The mean nearest-neighbour distance of Ga7InSe4S4 (Cm) depends on the strain along [010] under uniaxial stress. We look for the setting that gives 2.4118 Å, within 0.0006 Å. Each run uses PBE+D3(BJ) in VASP. Only a fixed set of settings is available: -2, -1, 0, +1 and +2 %.

We begin with +1 %. This gives 2.4098 Å. Physics points the way here: stretching a crystal usually moves its atoms apart. With the value too low, we pick +2 %. The result is 2.4114 Å. This is close enough. We end the search here.